I wanted the biaxial strain in the (001) plane at which TaWMo (Fmm2) has a strain normal to the plane of -1.6 %, to within 0.3 %. To find it, I ran MACE-MPA-0 in MACE 0.3.16. I have -3, -1.5, +1.5 and +3 % to choose from when setting up runs, and nothing in between.

I started at -1.5 %, which gives 1.7 %. The result so far is too high. Since a crystal that is stretched in a plane usually gets thinner across it, I moved to +3 %, which gives -2.9 %. A straight line through the last two runs reaches the target at about +1.7 %. The nearest setting available is +1.5 %, which gives -1.5 %. That is within the tolerance, so the search ends here.